We look for the biaxial strain in the (100) plane that brings the strain normal to the plane of ScAlSi2O7 (C2) to 0.7 %, allowing a deviation of 0.1 %. The runs are rigid-ion Morse calculations carried out in LAMMPS. Calculations are available only at -1.5, -0.75, +0.75 and +1.5 %, so the answer has to be chosen from among these settings.

At -1.5 %, the first run gives a value of 1.5 %. The result up to now is too high. It is known that a crystal that is stretched in a plane usually gets thinner across it, so the setting should be changed in that sense, and we therefore try -0.75 %, obtaining 0.7 %. Since this lies within the tolerance of the target value, we stop here, having made two runs in total.